Which of 10 crystals that contain zinc has a minimum direct gap of 8.01 eV, within 0.10 eV? We calculate the minimum direct gap one candidate at a time with HSE06@PBE in GPAW 26.7.0. All crystal structures had been relaxed with PBEsol before these calculations. We already have the mean atomic mass for each crystal, listed below.

| candidate | mean atomic mass (u) |
|---|---|
| MgZn2CdS4 (Cm) | 49 |
| MgZnGeO4 (Imma) | 32 |
| MgZn3Te4 (I-42m) | 91 |
| Mg2ZnTe3 (I-4m2) | 83 |
| MgZnO2 (R-3m) | 30 |
| Zn3HgTe4 (Amm2) | 113 |
| Zn3PbTe2Se2 (Cm) | 102 |
| MgZn5Te3S3 (P3m1) | 69 |
| K2CaZnF6 (P4/mmm) | 30 |
| Zn2CdSeS2 (I-4m2) | 64 |

Among crystals that contain zinc, mean atomic mass and minimum direct gap mostly move in opposite directions: a higher mean atomic mass tends to mean a smaller minimum direct gap. This guides our choice. We start with MgZn2CdS4, which gives 3.08 eV. Below target. K2CaZnF6 has a lower mean atomic mass, 30 u, and gives 8.01 eV. That matches 8.01 eV. The search ends after two runs.